Among 10 crystals that contain oxygen, which one has a density of 4.6 g/cm³ (within 0.2 g/cm³)? We compute candidates singly with PBE in the unnamed code. Each candidate comes with a known mean atomic mass, listed below.

```
candidate,structure,mean atomic mass (u)
Cd3O2,I4/mmm,73.85
SnBi2O5,Pmmn,77.08
Hf3O,Cu3Au type,137.87
LiNbO3,R3c,29.57
MgW2Br4O4,Pm,70.51
Na3OF,Pm-3m,20.79
InBiO,Pmmm,113.27
La2O3,P321,65.16
SrFeO4,P6/mmm,34.58
Si3O2,P4/mmm,23.25
```

We let earlier results guide the choice: for crystals that contain oxygen, the density is mostly higher where the mean atomic mass is higher. The search begins with SrFeO4 and obtains 5.1 g/cm³. The value lies above the target, so the next candidate has a lower mean atomic mass: LiNbO3 at 29.57 u, giving 4.5 g/cm³. The result satisfies the target 4.6 g/cm³, so the search ends here. It takes two runs.